## WS2 (P6_3/mmc): solving for the strain along [11-20] under uniaxial stress at a given mean nearest-neighbour distance

The task is to find the strain along [11-20] under uniaxial stress that puts the mean nearest-neighbour distance of WS2 (P6_3/mmc) at 2.4346 Å, with a tolerance of 0.0006 Å. We calculate with rVV10, using VASP. The available settings are -2.25, -1.5, -0.75 and 0 %. There are no runs at any other setting.

The first run is at −2.25 % and gives 2.4308 Å. Current value: too low. The physics says that stretching a crystal usually moves its atoms apart, so the next setting is −1.5 %, and it yields 2.4347 Å. That is within the tolerance, so the search stops here.